The band gap of SiO2 (P3_221) as a function of pressure

For SiO2 (P3_221) I wanted the pressure at which the band gap reaches 5.49 eV, within 0.04 eV. I searched for it with PBE calculations in the unnamed plane-wave code. Runs can be done at -2, -1, 0, 0.9, 2.1, 4.5 and 9 GPa and at no other setting.

I started at 0 GPa, which gave 5.68 eV. The value is too high, and one run alone does not show the direction. A second run at 2.1 GPa gave 5.83 eV. The last two runs put the target at about -2.66 GPa on a straight line. At -2 GPa, the nearest available setting, I got 5.47 eV. Since this lies within the tolerance, no further runs were needed. The search took three runs in total.